**BaSrTi2O6 (Fm-3m): the biaxial strain in the (001) plane required for a prescribed mean nearest-neighbour distance**

Calculations at the MACE-MPA-0 level in MACE 0.3.16 were used to locate the biaxial strain in the (001) plane at which BaSrTi2O6 (Fm-3m) attains a mean nearest-neighbour distance of 2.169 Å, to within 0.002 Å. Runs can be carried out only at -2.4, -1.2, 0, +1.2 and +2.4 %, with no intermediate settings.

At 0 %, the initial run returns 2.160 Å.

It is known that stretching a crystal usually moves its atoms apart. As the value reached so far is too low, the search moves to the side this points to, where +2.4 % gives 2.168 Å. With this result inside the tolerance, the search stops, having taken two runs in total.